Screening crystals of space group Pm that contain germanium by density of states near the Fermi level

Which of 9 crystals of space group Pm that contain germanium has a density of states near the Fermi level of 0.24 states/eV per atom, within 0.01 states/eV per atom? We calculate the density of states near the Fermi level for one candidate at a time with LDA in FLEUR MaX-R8.1. Structure relaxation was done separately, with PBEsol, before these runs. Each candidate's mean atomic mass is already available. The table lists it.

| candidate | mean atomic mass (u) |
|---|---|
| TiNiSiGe | 51.8 |
| Ti3TaSi3Ge | 60.2 |
| VPtSiGe | 86.7 |
| Ni2Pd2Si3Ge | 60.9 |
| Pd3PtSi2Ge2 | 89.5 |
| Zn3Pd3GeSn | 88.3 |
| Ni2PdRuGe4 | 76.9 |
| HfTi3Si2Ge2 | 65.4 |
| Pt4Si3Ge | 117.2 |

Among crystals of space group Pm that contain germanium, a higher mean atomic mass has mostly gone with a lower density of states near the Fermi level in earlier results. The search uses this to choose candidates.

The search begins with Ni2PdRuGe4, which gives 0.32 states/eV per atom. We need a lower value and therefore a higher mean atomic mass. The next candidate, VPtSiGe (86.7 u), yields 0.64 states/eV per atom. VPtSiGe went the wrong way relative to the target. The mean atomic mass does not tell the whole story, so the search continues. Since the value is above the target, the next choice is Pt4Si3Ge, whose mean atomic mass is higher at 117.2 u. The result is 0.23 states/eV per atom. This is the crystal the search was looking for.